**Looking through crystals of space group P-4m2 for the right minimum direct gap**

Here is the search for a minimum direct gap of 3.874 eV, within 0.100 eV, among 11 crystals of space group P-4m2. Each candidate was calculated in turn with HSE03 in VASP. Relaxation of the structures was done earlier, with PBEsol.

For guidance I had the mean atomic mass of all candidates already, as in this table.

```
candidate	mean atomic mass (u)
Ga4Sb3P	84
Si2GeSnO8	31
InAlSb2	96
ZnBeS2	35
HfGeO4	53
In4Sb3P	107
GaAlN2	31
Cd4Te3Se	114
Mg2SeS	40
GaAlSb2	85
HgZnTe2	130
```

Among crystals of space group P-4m2, a higher mean atomic mass has mostly gone with a smaller minimum direct gap in earlier results. That steered which candidate I picked next. I started with Si2GeSnO8, which gave 4.946 eV. With the result too high, HfGeO4 came next because of its higher mean atomic mass (53 u). It gave 2.340 eV. Drawing a straight line through the last two points suggests a mean atomic mass of roughly 40 u. The closest remaining candidate is Mg2SeS, at 40 u, which gave 3.633 eV. Going by a straight line through the last two results, a mean atomic mass of about 38 u should hit the target. That made ZnBeS2, with 35 u, the next choice, and it gave 3.948 eV. This one fits, and the search ended after four runs.